Finding the biaxial strain in the (0001) plane that gives YB2 (P6/mmm) the wanted c-axis Drude plasma energy

Our question is this: which biaxial strain in the (0001) plane brings the c-axis Drude plasma energy of YB2 (P6/mmm) to 4.912 eV, to within 0.006 eV? To find out, we run calculations with r2SCAN in the unnamed code. We can only run the calculations at the following settings: -3.6, -2.4, -1.2 and 0 %. Values in between are not available.

Our first run is at 0 %. It gives 4.768 eV. Here is what we know so far: the first run used the end of the range, and its value is too low. The remaining settings all lie on one side of it. Trying -1.2 % next, we get 4.836 eV. A straight line through the last two runs reaches the target at about -2.5 %. The nearest setting available is -2.4 %, and it gives 4.898 eV. Good direction, but not enough. We try -3.6 %, further on, which gives 4.914 eV. This result is within the tolerance, and we are done after four runs.